Calculations with PBE, performed in VASP, are used to locate the biaxial strain in the (0001) plane at which CdPbSeS (R3m) has a minimum direct gap of 0.905 eV, within 0.008 eV. Within this study, a crystal can be computed at -0.8, 0, +0.8 and +1.6 % only.

At 0 %, the starting point, the calculation returns 0.923 eV.

Because the value is above the target and its trend is not yet known, the next run is placed at +0.8 %. It gives 0.881 eV. No setting met the target. The results at 0 % and +0.8 %, which are neighbouring settings, bracket 0.905 eV, yet neither lies within the tolerance. The closer of the two is 0 %, at 0.923 eV, and a straight-line interpolation between them reaches the target near +0.34 %.